# Controlling the volume per atom of W6Mo (R-3) with the biaxial strain in the (0001) plane

Our aim is a volume per atom of 16.853 Å³ for W6Mo (R-3), within 0.040 Å³, by choosing the biaxial strain in the (0001) plane. We find the right setting through MACE-MPA-0 calculations done with MACE. The settings open to us are limited to 0, +1.5, +3 and +4.5 %, so only these can be considered.

Our starting point is 0 %. There the result is 15.965 Å³. We know that stretching a crystal usually gives it more volume. With the current value too low, this points to +1.5 % as the next setting, and the run there gives 16.221 Å³. By a linear estimate through the last two runs, the target lies near +5.2 %. The run at +4.5 %, the nearest available setting, gives 16.832 Å³. The result is within the tolerance of the target value, so no further runs are needed. In total the search took three runs.